Task: find which of 13 crystals of space group R3m has a density of 4.749 g/cm³, within 0.100 g/cm³. The density is calculated for one candidate at a time, with PET-OMat-S+D3(BJ) in UPET 0.3.1. For every candidate, the mean atomic mass is known in advance. It is given below.

\begin{tabular}{lr}
\hline
candidate & mean atomic mass (u) \\
\hline
Zn2BeS3 & 39 \\
LuTlPI & 134 \\
MgZnSe2 & 62 \\
Sb2TeSe2 & 106 \\
Al4As3P & 45 \\
Zn5TeSe2S2 & 68 \\
TaVMo2O11 & 40 \\
ScBiTeSe2 & 108 \\
Al2O3 & 20 \\
Sc2O3 & 28 \\
ScAlIn2N4 & 45 \\
BiSb3S6 & 77 \\
Bi2Sb2Se3S3 & 99 \\
\hline
\end{tabular}

For crystals of space group R3m, earlier results show a trend: those with a higher mean atomic mass mostly have a higher density. The search uses this.

The first run is on BiSb3S6. It gives 5.249 g/cm³. Too high, so we look for a lower mean atomic mass. MgZnSe2 has 62 u. It gives 4.237 g/cm³. The last two results, on a straight line, point to a mean atomic mass of about 70 u. Zn5TeSe2S2 (68 u) is nearest and gives 5.011 g/cm³. Search closed. Based on the results so far and the search rule, the target crystal should have a mean atomic mass between 62 u and 68 u. No untried candidate falls in that range. The closest result was that of Zn5TeSe2S2, at 5.011 g/cm³.